# Search over strain along [110] under uniaxial stress for a target band gap in BaBiBrO2 (I4mm)

Task: find the strain along [110] under uniaxial stress at which the band gap of BaBiBrO2 (I4mm) reaches 3.687 eV, within 0.007 eV. Calculations use GLLB-SC in GPAW. The crystal structures were relaxed with PBEsol beforehand. Runs can only be made at the following settings: -1, 0, +1 and +2 %.

Run 1 at +2 %: 3.665 eV. With +1 %, the next run gives 3.700 eV. This follows from the first run, which used the outermost setting and returned a value that was too low, so only one side of the range was left to search. Outcome: no setting found. The results for the neighbouring settings +1 % and +2 % enclose the target, 3.687 eV, but each lies outside the tolerance. Of the two, +1 % comes closest with 3.700 eV, and interpolating linearly gives the target at roughly +1.4 %.